# Screening crystals that contain copper by density

Using PBE in VASP, we searched among 11 crystals that contain copper for one whose density is 6.845 g/cm³, allowing a deviation of 0.200 g/cm³, and calculated the candidates one by one.

The table below gives the mean atomic mass of each candidate, which was known before the search began.

| candidate | structure | mean atomic mass (u) |
|---|---|---|
| CuO | I4_132 | 39.8 |
| CuSb3 | P6_3/mmc | 107.2 |
| CuI | zinc blende | 95.2 |
| Ni2Cu | antifluorite | 60.3 |
| Al2Cu | CdI2 type | 39.2 |
| NaCuH2 | P-6m2 | 22.1 |
| NaCu | rock salt | 43.3 |
| NbCuP2 | P-6m2 | 54.6 |
| InCu2 | P6_3/mmc | 80.6 |
| Cu2BiS2 | I4/mmm | 80.0 |
| Cu3O | Im-3m | 51.7 |

Among crystals that contain copper, a higher mean atomic mass has generally gone together with a higher density in earlier results, so the search was steered accordingly.

The search opened with NaCu, which gave 2.919 g/cm³. The result was too low. We therefore chose a candidate with a higher mean atomic mass, CuI with 95.2 u, and obtained 5.621 g/cm³. This is too low, so we turned next to a crystal with a higher mean atomic mass, namely CuSb3, whose mean atomic mass is 107.2 u. It gave 6.823 g/cm³. That matches the target of 6.845 g/cm³, and the search was complete.